Among 8 crystals that contain phosphorus, we look for one with an effective electron mass of 0.6 mₑ, within 0.1 mₑ, calculating the effective electron mass with rSCAN in GPAW 26.7.0 for one candidate at a time. The geometries used throughout were relaxed beforehand with PBE, a different method from the one used for the properties. The following table collects the minimum direct gap for each candidate, as obtained in earlier calculations.

| candidate | structure | minimum direct gap (eV) |
|---|---|---|
| Li3PO4 | Pmn2_1 | 6.6 |
| AlGaInP3 | Imm2 | 1.8 |
| Al4AsP3 | P-43m | 1.6 |
| Al5BP6 | Cm | 1.5 |
| Li3PSe2S2 | Fmm2 | 2.1 |
| AlGaSbP | Pmm2 | 0.7 |
| Al2Ga2AsP3 | Fmm2 | 1.9 |
| AlIn2As2P | Cm | 0.9 |

Earlier results for crystals that contain phosphorus show that those with a larger minimum direct gap mostly have a larger effective electron mass, and we use this to guide the choice among them.

The search starts with Al2Ga2AsP3, which gives 0.4 mₑ. The result falls short of the target, which points to a larger minimum direct gap. We therefore take Li3PSe2S2 (2.1 eV) and obtain 0.6 mₑ. We find 0.6 mₑ for Li3PSe2S2, which is within tolerance, so the search stops after two runs.